The task is to bring the lattice parameter c of Ga2AsP (P-4m2) to 5.592 Å, within 0.008 Å, by changing the share of Ga replaced by Hg. Each run is an r2SCAN calculation in VASP. The available settings are 0, 5, 12.5 and 25 %. Runs at any other setting are not possible.

The first run, at 0 %, gives 5.558 Å. We started at an extreme setting. The value there is too low. This leaves settings on one side only. Next comes 5 %, with a result of 5.574 Å. By a straight line through the last two runs, the target lies near 10.6 %. The nearest setting is 12.5 %. It yields 5.616 Å. We end with the pair 5 % and 12.5 %. They are neighbours, and their results lie on either side of 5.592 Å. Neither is within the tolerance. The closer one is 5 %, at 5.574 Å. Along a straight line between the two results, the target would be reached at about 8.2 %.